**Search over biaxial strain in the (001) plane for the mean nearest-neighbour distance of Ni7PdSi8 (Cm)**

At which biaxial strain in the (001) plane does Ni7PdSi8 (Cm) reach a mean nearest-neighbour distance of 2.2795 Å, within 0.0008 Å? Runs with PBEsol in VASP 6.6.1 answer this. We can compute at -3, -2, -1 and 0 %, and at no setting in between.

The starting run, at -1 %, yields 2.2742 Å.

Current result: too low. Because stretching a crystal usually moves its atoms apart, 0 % is the setting to try next. The run gives 2.2800 Å. Close enough to the target of 2.2795 Å. Search finished.